# A hunt through crystals of space group P4/mmm for a given Young's modulus

Among 12 crystals of space group P4/mmm, we search for one with a Young's modulus of 123.3 GPa, within 10.0 GPa, calculating each candidate in turn with SevenNet-l3i5 in SevenNet.

The table below shows the volume per atom of every candidate, taken from earlier calculations.

| candidate | volume per atom (Å³) |
|---|---|
| NaAuO | 16.05 |
| LaFeSO2 | 14.76 |
| Zr3HfN4 | 12.12 |
| LaYAl2O6 | 10.68 |
| Ti2CuRu | 14.79 |
| Ta2AlRu3 | 15.25 |
| Cd3BN3 | 14.08 |
| ZrHfN2 | 11.96 |
| Sr2ZrSnO6 | 14.36 |
| CaCuSe2 | 23.15 |
| NiPtRu2 | 13.70 |
| TaCo2Rh | 13.09 |

For crystals of space group P4/mmm, earlier results link the two properties in opposite directions: where the volume per atom is larger, the Young's modulus is mostly lower. That pattern steers the search.

1. We begin with NaAuO, which gives 68.4 GPa.
2. Too low. We turn to Sr2ZrSnO6, whose volume per atom is smaller at 14.36 Å³, and obtain 216.7 GPa.
3. On a straight line, the target sits at a volume per atom around 15.42 Å³. We pick Ta2AlRu3, whose volume per atom of 15.25 Å³ comes closest, and obtain 88.6 GPa.
4. The last two results, joined by a straight line, suggest a volume per atom of about 15.01 Å³. Among those left, Ti2CuRu (14.79 Å³) fits best. Its result is 131.9 GPa.

That matches the target of 123.3 GPa, and the search ends after four runs.